I go through 11 gallium-doped crystals one by one, calculating the change in volume per atom with PBE in Quantum ESPRESSO, until one is within 0.080 % of -0.562 %. The distance to the site's neighbours of every candidate is known from earlier calculations. I list them here.

```
candidate  crystal structure                      defect  mean distance to neighbours (Å)
Ti4Al2CN               P-3m1  Ga-doped, cell of 32 atoms                             2.94
Na2PtO3                 Fddd  Ga-doped, cell of 24 atoms                             2.07
Si2GeC3                 P3m1  Ga-doped, cell of 24 atoms                             2.05
AlInCdO4                 R3m  Ga-doped, cell of 28 atoms                             1.98
Sn5C3                  P-43m  Ga-doped, cell of 32 atoms                             2.50
NiSi2               fluorite  Ga-doped, cell of 24 atoms                             2.41
AlCuRu          half-Heusler  Ga-doped, cell of 24 atoms                             2.46
SiGeN2O                   Cm  Ga-doped, cell of 30 atoms                             1.89
HgCdTe2                  R3m  Ga-doped, cell of 28 atoms                             2.73
Si4Sn                   R-3m  Ga-doped, cell of 30 atoms                             2.46
ZnAl6                   R-3m  Ga-doped, cell of 28 atoms                             2.85
```

In earlier results for gallium-doped crystals, distances to the site's neighbours and changes in volume per atom mostly move in opposite directions, a larger distance to the site's neighbours with a smaller change in volume per atom. That guides which candidate I try.

The first crystal I calculate is Ga-doped NiSi2, with a change in volume per atom of 0.398 %.

Above target, so I go to Ga-doped HgCdTe2, with a larger distance to the site's neighbours of 2.73 Å, and get -0.617 %.

This is the crystal sought. Search finished after two runs.